Task: among 12 crystals that contain bismuth, find one with a maximum zone-centre phonon frequency without LO shift of 157 cm⁻¹ to within 20 cm⁻¹. Candidates are calculated one after another with PBE in Quantum ESPRESSO 7.5.

For guidance, the mean atomic mass of each candidate, already known:

```
candidate,structure,mean atomic mass (u)
K2Mg2BiSb,P4mm,76.3
YPtBi,half-Heusler,164.3
BeBi3PS4,P-43m,88.4
Sc2BiN3,Immm,56.8
Cs2AgBiCl6,Fm-3m,79.5
BiVO4,I4_1/amd,54.0
RhBi,NiAs type,155.9
TlBi2,P6/mmm,207.4
NbBiO4,P2/c,61.0
YBi,rock salt,148.9
LaBi,rock salt,173.9
CuBiSeO,P4/nmm,91.9
```

In earlier results for crystals that contain bismuth, those with a higher mean atomic mass mostly showed a lower maximum zone-centre phonon frequency without LO shift. So we lean on the mean atomic mass when choosing.

First candidate: Cs2AgBiCl6, with a maximum zone-centre phonon frequency without LO shift of 255 cm⁻¹. Since the value exceeds the target, the next candidate is CuBiSeO, whose mean atomic mass is higher at 91.9 u. Its result is 402 cm⁻¹. The result for CuBiSeO goes against the guide, so there is more at play than mean atomic mass. We keep going. Since the value exceeds the target, the next candidate is YBi, whose mean atomic mass is higher at 148.9 u. Its result is 138 cm⁻¹. So this crystal is the one the search was after. Done after three runs.